This section determines the thickness of a film with (11-20) faces that gives ZnGeN2 (R3m) a minimum direct gap of 0.99 eV, within 0.01 eV, from r2SCAN calculations in VASP 6.6.1. The available settings are limited to 4.8, 6.4, 8 and 9.6 Å.

We start at 8 Å and obtain 0.60 eV. Since one run alone does not reveal the direction and the value is too low, we try 6.4 Å next and obtain 0.96 eV. The last step went the right way but not far enough, so we continue to 4.8 Å. This gives 0.99 eV. This value is within the tolerance, which ends the search.

The table below lists all runs described above in the order in which we performed them.

| thickness (Å) | minimum direct gap (eV) |
|---|---|
| 8 | 0.60 |
| 6.4 | 0.96 |
| 4.8 | 0.99 |